The search covers 8 crystals that contain carbon, with a target Fermi velocity of 3.858 ×10⁵ m/s and a tolerance of 0.080 ×10⁵ m/s. The Fermi velocity of one candidate at a time is calculated with AM05 in SIESTA. The geometries used here had been relaxed with r2SCAN. For every candidate, the mean atomic mass is known in advance, as listed here.

```
candidate      mean atomic mass (u)
TiTaSiC (R3m)                  67.2
TaAlSiC (R3m)                  62.0
TiWSiC (R3m)                   68.0
Hf2C (R-3m)                   123.0
NbVC (P3m1)                    52.0
Zr2C (R-3m)                    64.8
TiMoSiC (R3m)                  46.0
TiCrSiC (R3m)                  35.0
```

Among crystals that contain carbon, those with a higher mean atomic mass have mostly had a higher Fermi velocity in earlier results, and the search uses this as a guide.

The search starts with TiMoSiC, which gives 3.424 ×10⁵ m/s.

The result is too low. The next candidate, NbVC, has a higher mean atomic mass (52.0 u) and gives 2.349 ×10⁵ m/s.

The result for NbVC moved away from the target, contrary to the working rule, so the mean atomic mass does not determine the outcome alone. The search continues. Since the value falls short of the target, a crystal with a higher mean atomic mass is chosen next. This is TiWSiC, at 68.0 u, which gives 3.760 ×10⁵ m/s.

With the result too low, the search turns to a higher mean atomic mass. Hf2C, with 123.0 u, gives 3.852 ×10⁵ m/s.

This crystal therefore meets the criterion, and the search stops after four runs.